Target: a mean nearest-neighbour distance of 2.8132 Å for KIn9Co2 (P6/mmm), within 0.0010 Å. Variable: pressure. Method: PBE in the unnamed code. Runs are available only at 0, 0.5, 1 and 2 GPa.

First run, at 0 GPa: 2.8209 Å.

The result so far is too high, and pressure usually brings the atoms closer together. This points to 0.5 GPa, which gives 2.8128 Å. The run at 0.5 GPa meets the target of 2.8132 Å with 2.8128 Å, after two runs.